For Li2MgSnS4 (Pc), the task is to find the share of S replaced by Se at which the formation energy comes to -1.240 eV/atom, give or take 0.006 eV/atom. The runs were done with r2SCAN in VASP. Since the calculations can only be done at 0, 12.5, 50, 75 and 100 %, the question really comes down to which of these settings gets closest.

I started at 50 %, which gives -1.179 eV/atom.

That is too high, and one run alone does not tell which way to go, so the second run is at 12.5 %. It gives -1.224 eV/atom.

Still not there, although the change went the right way. The next setting is 0 %, further on, and it gives -1.241 eV/atom.

Since this is within the tolerance, the search is finished, with three runs in total.

An interpolation between the runs puts exactly -1.240 eV/atom at about 0.7 %.